Which biaxial strain in the (0001) plane gives Ag (hcp) a density of 9.823 g/cm³, to within 0.020 g/cm³? We find out by calculating with PBE in the unnamed code. The settings we can actually compute are -1.5, -0.75, 0, +0.75 and +1.5 %, and that is the full list.

We start at 0 % and get 10.007 g/cm³.

Right now we are too high. Here the physics helps: stretching a crystal usually lowers its density. That points us to +1.5 %, which gives 9.831 g/cm³. We are within the tolerance now, so we can stop. In total it takes two runs.